# Searching crystals of space group P-43m for a set longitudinal speed of sound

Of 13 crystals of space group P-43m, we looked for one with a longitudinal speed of sound of 4.623 km/s to within 0.070 km/s, calculating the longitudinal speed of sound with PET-OMAD-S in UPET 0.3.1 for one candidate at a time. The known mean atomic mass of all candidates is given below.

\begin{tabular}{lr}
\hline
candidate & mean atomic mass (u) \\
\hline
Mg4Cu4SnSb3 & 69.62 \\
Cd3HgS4 & 83.26 \\
Y3ScNi4Bi4 & 115.20 \\
Ga3InSb4 & 101.38 \\
Ga3InAs4 & 77.96 \\
Zn4SeS3 & 54.58 \\
Ga3InP4 & 55.99 \\
Cu4I3Br & 89.35 \\
ZnCd3Se4 & 89.81 \\
Li4Zn4As3P & 45.42 \\
Si3Ge5 & 55.93 \\
Mg3ZnTe4 & 81.09 \\
Zn4Se3O & 64.30 \\
\hline
\end{tabular}

We relied on a trend seen earlier for crystals of space group P-43m, where those with a higher mean atomic mass mostly had a lower longitudinal speed of sound. The first candidate was Cu4I3Br, with a longitudinal speed of sound of 3.443 km/s. Too low: the next choice was Zn4SeS3, whose mean atomic mass was lower at 54.58 u. The result was 5.025 km/s. A straight line through the last two results put the target at a mean atomic mass of about 63.42 u. Of those left, Zn4Se3O came nearest, at 64.30 u, and gave 4.637 km/s. This was the crystal being looked for, and the search ended there.